We seek, among 11 crystals that contain oxygen, a crystal whose band gap equals 3.962 eV to within 0.100 eV. Each candidate is computed in turn with r2SCAN in VASP. Prior to these calculations, the geometries were relaxed using PBE.

Each candidate's mean atomic mass, available beforehand, is tabulated below.

```
candidate            mean atomic mass (u)
Ba3Hf2TaO9 (P4/mmm)                 72.93
Sr2CaZr2O7 (I4mm)                   42.48
CaZrHfPbO6 (F-43m)                  61.30
NbPb2BiO6 (P4/mmm)                  81.23
TaFePb2O6 (Pmm2)                    74.72
LaYSc2O6 (P4/mmm)                   41.37
TaNbO5 (I4mm)                       50.55
GeO2 (C2/c)                         34.88
Zr2HfNbO8 (P-4m2)                   48.49
WMoTeO9 (P3m1)                      45.95
Ca2NbAlO6 (P4/mmm)                  29.60
```

Among crystals that contain oxygen, a higher mean atomic mass has mostly gone with a smaller band gap in earlier results. The choice of candidates follows this trend.

First in line is TaFePb2O6, with a band gap of 0.000 eV.

Since the value is too low, GeO2 is tried next, having a lower mean atomic mass of 34.88 u. It yields 3.975 eV.

The result matches the target of 3.962 eV, so this crystal is the one sought.